Which pressure gives MgTa2O6 (P4_2/mnm) the wanted birefringence

The task for MgTa2O6 (P4_2/mnm) is to find the pressure that brings its birefringence to 0.1101, within 0.0005, using PBEsol calculations in VASP. Available settings for the runs: 0, 4, 8, 12 and 16 GPa, and no others.

Starting point 0 GPa yields 0.1032. With the starting run at the edge of the range and its value too low, all remaining candidates lie on one side. Result for 4 GPa: 0.1065. A straight line through the last two runs reaches the target near 8.4 GPa. The nearest available setting is 8 GPa, which gives 0.1088. The target should fall at about 10.3 GPa, going by a straight line through the last two runs. 12 GPa is the nearest available choice and gives 0.1112. Outcome: nothing within tolerance. Results for the neighbouring settings 8 GPa and 12 GPa lie on either side of 0.1101. 12 GPa comes closest with 0.1112, and a straight line between the two reaches the target at about 10.2 GPa.